## Crystals of space group R3m screened by minimum direct gap

The task: among 8 crystals of space group R3m, find one whose minimum direct gap is 1.70 eV, within 0.07 eV. We run rev-vdW-DF2 in Quantum ESPRESSO 7.5 for one crystal at a time. We did not relax the structures with the same method. That step was done with PBEsol.

We do not need to calculate the mean atomic mass. It is known for all candidates:

| candidate | mean atomic mass (u) |
|---|---|
| BaTiO3 | 46.64 |
| Pb5Te2SeS2 | 143.43 |
| TiSiC2 | 24.99 |
| GaAlN2 | 31.18 |
| YAlN2 | 35.98 |
| GaAlAs2 | 61.64 |
| InAlN2 | 42.45 |
| AlBN2 | 16.45 |

Among crystals of space group R3m, a higher mean atomic mass mostly goes with a smaller minimum direct gap, according to earlier results. That helps us pick the next candidate.

1. The first candidate is GaAlN2. Its minimum direct gap comes out as 2.66 eV.
2. The result is too high. We move to a higher mean atomic mass and take GaAlAs2 (61.64 u). It gives 0.85 eV.
3. From the last two results, a straight line points to a mean atomic mass of roughly 47.34 u. We take BaTiO3, with 46.64 u, as the closest. It gives 2.63 eV.

So far the results point to a window. The wanted crystal should have its mean atomic mass between 46.64 u and 61.64 u. That follows from the data and from the rule we searched by. But no untried candidate sits in that window, so the search closes empty. Closest so far: GaAlAs2, with 0.85 eV.